The aim is an in-plane stress of −0.301 GPa (tolerance 0.030 GPa) for MnTl4SnF12 (R-3m), to be reached by adjusting the biaxial strain in the (0001) plane. All runs are carried out with VASP 6.6.1 at the r2SCAN level. Calculations are available only at the settings -1, -0.5, +0.5 and +1 %.

The initial run is carried out at +1 % and gives 0.277 GPa. So far the value is too high. It is known that more stretching needs more tensile stress, and the search is therefore moved to −0.5 %, where −0.150 GPa results.

On a straight line through the last two results the target lies near −1.03 %. This is approximated by −1 %, which gives −0.321 GPa. The target of −0.301 GPa is thus reached within the tolerance, and the search ends here.